Determination of the biaxial strain in the (0001) plane at which TiSe2 (CdI2 type) attains a given strain normal to the plane

The question to be answered is at which biaxial strain in the (0001) plane the strain normal to the plane of TiSe2 (CdI2 type) reaches -0.46 %, within 0.10 %. It is answered by calculations with rev-vdW-DF2 in VASP. The settings at which a calculation may be performed are restricted to -1.6, -0.8, +0.8 and +1.6 %.

At -1.6 %, the calculation yields 1.13 %.

The next setting is fixed by the observation that a crystal that is stretched in a plane usually gets thinner across it. As the present value is too high, the run is made at +0.8 %. It gives -0.45 %.

The required value, -0.46 %, is reproduced within the tolerance, and the search is concluded.